We have 11 crystals of space group Pm. We want one whose volume per atom is 18.7 Å³, give or take 0.5 Å³. The volume per atom comes from PBE calculations in VASP, one crystal after another.

For every candidate, we already know the mean atomic mass:

| candidate | mean atomic mass (u) |
|---|---|
| InCu3Ag2Sn2 | 94.83 |
| TaSi8SnC10 | 32.22 |
| ZrTi3Al3Ga | 48.19 |
| AlGa3In4SbN7 | 57.20 |
| Ni8Si7Ge | 46.17 |
| Nd6Ni2Si3 | 97.01 |
| Tm2Mn9Co3As7 | 73.03 |
| MgCd3SeS3 | 67.09 |
| Pr3Mn9Ga2Ge3 | 74.97 |
| AlBSbAs | 58.62 |
| Co5Cu2Ag | 66.20 |

Earlier results for crystals of space group Pm show that a higher mean atomic mass mostly goes with a larger volume per atom. This guides the choice.

1. First candidate: ZrTi3Al3Ga. Result: 16.9 Å³.
2. Since the result is too low, we choose a crystal with a higher mean atomic mass. This is AlGa3In4SbN7, at 57.20 u. Its result is 15.4 Å³.
3. This is further from the target, not closer. So mean atomic mass does not explain everything. The search continues after AlGa3In4SbN7. Since the result is too low, we choose a crystal with a higher mean atomic mass. This is Tm2Mn9Co3As7, at 73.03 u. Its result is 14.4 Å³.
4. For Tm2Mn9Co3As7, the value moved the wrong way. The mean atomic mass alone does not decide the result. We continue. Since the result is too low, we choose a crystal with a higher mean atomic mass. This is InCu3Ag2Sn2, at 94.83 u. Its result is 18.8 Å³.

So the search ends with this crystal, close enough to 18.7 Å³.